The question was at which biaxial strain in the (0001) plane GaInO3 (R-3) would have a density of 6.771 g/cm³, to within 0.020 g/cm³. Calculations with PBEsol in VASP 6.6.1 were used to answer it. For this question, the available settings were -2.4, -1.2, 0, +1.2 and +2.4 %, and each run used one of these values.

A first run was made at 0 %. It gave 6.897 g/cm³. At this point the value was too high. From physics, stretching a crystal usually lowers its density. Following this, +1.2 % was run next and gave 6.805 g/cm³. Moving in the same direction, the next run was made at +2.4 %, further on than before. It gave 6.714 g/cm³. The search stopped with no setting inside the tolerance. Between the neighbouring settings +1.2 % and +2.4 % the result passed 6.771 g/cm³, but neither point was near enough. The closest was +1.2 %, which gave 6.805 g/cm³. Drawing a straight line between the two results gave roughly +1.6 % for the target.